# Finding the biaxial strain in the (001) plane that gives WMoSe2S2 (Pm) the wanted mean nearest-neighbour distance

We want to find the biaxial strain in the (001) plane at which WMoSe2S2 (Pm) has a mean nearest-neighbour distance of 2.4517 Å, within 0.0010 Å. The runs are done with r2SCAN+D3(BJ) in VASP. Keep in mind that calculations are available only at 0, +1, +2 and +3 %, so the answer has to be one of these settings.

A first run at 0 % gives 2.4425 Å. So far the result is too low. Recall that stretching a crystal usually moves its atoms apart. Following that, we try +1 % next and obtain 2.4492 Å. Not far enough yet. A run further along, at +2 %, yields 2.4562 Å. No setting meets the tolerance. The target of 2.4517 Å lies between the results for +1 % and +2 %, which are neighbouring settings, but neither result is close enough. The closer of the two is +1 %, with 2.4492 Å. A straight line between the two results reaches 2.4517 Å at about +1.4 %.